Goal: find the biaxial strain in the plane normal to [111] that gives C (diamond) a minimum direct gap of 5.84 eV, to within 0.03 eV. Each run is an r2SCAN calculation in the unnamed plane-wave code. We can only run the calculations at -2.5, -0.83, -0.42 and 0 %.

Starting at −2.5 % yields 5.39 eV. After a first run at the end of the range that came out too low, only one direction is left. −0.83 % gives 5.74 eV. From the last two runs, a straight line hits the target at roughly −0.35 %. At −0.42 %, the closest setting, the result is 5.82 eV. This is within the tolerance, so the search ends.